At what biaxial strain in the (001) plane does the volume per atom of CrAgS2 (C2/m) reach 18.110 Å³, within 0.040 Å³? This is determined by calculations with PBEsol in VASP. Runs may be made at -2.4, -1.2, 0, +1.2 and +2.4 %. No other settings are possible.

Starting at 0 %, the result is 18.004 Å³. The value obtained is too low. Physically, stretching a crystal usually gives it more volume. The search accordingly proceeds to +2.4 %, with a result of 18.367 Å³. Drawing a straight line through the last two results places the target at about +0.7 %. The run is made at +1.2 %, the nearest setting, and gives 18.187 Å³. The settings 0 % and +1.2 % are adjacent, and the target, 18.110 Å³, falls between their results. Neither lies within the tolerance, so the search ends without a match. The nearest result is that of +1.2 %, 18.187 Å³. Linear interpolation places the target at about +0.7 %.